We looked for the biaxial strain in the (001) plane at which Fe2GeS4 (spinel) has a volume per atom of 16.21 Å³, to within 0.03 Å³, using PET-OMat-S in UPET. Calculations could be set up at -1.6, -0.8, 0, +0.8 and +1.6 % and at no other settings.

The first run, at 0 %, gave 16.56 Å³.

Because stretching a crystal usually gives it more volume and the last result was too high, the next setting followed directly: -0.8 %. Its run gave 16.37 Å³.

Following a straight line through the last two points, the target should be reached near -1.47 %. We used -1.6 %, the nearest available setting, and obtained 16.21 Å³.

With that, the target was met and the search was closed.

All runs described above are listed below in the order in which they were made.

| strain (%) | volume per atom (Å³) |
|---|---|
| 0 | 16.56 |
| -0.8 | 16.37 |
| -1.6 | 16.21 |